The goal is the biaxial strain in its plane that brings the mean nearest-neighbour distance of TaS2 (single layer) to 2.4668 Å, with a tolerance of 0.0010 Å. The runs use r2SCAN in GPAW 26.7.0. Only the settings -1.6, -0.8, 0 and +0.8 % are available for runs.

The first run, at 0 %, gives 2.4735 Å.

Because stretching a crystal usually moves its atoms apart, a result that is too high points to -1.6 % as the next setting. That run gives 2.4598 Å.

A linear estimate from the last two runs puts the target near -0.78 %. We run at -0.8 %, the closest available setting, and obtain 2.4666 Å.

This lies within the tolerance of the target, so the search ends here.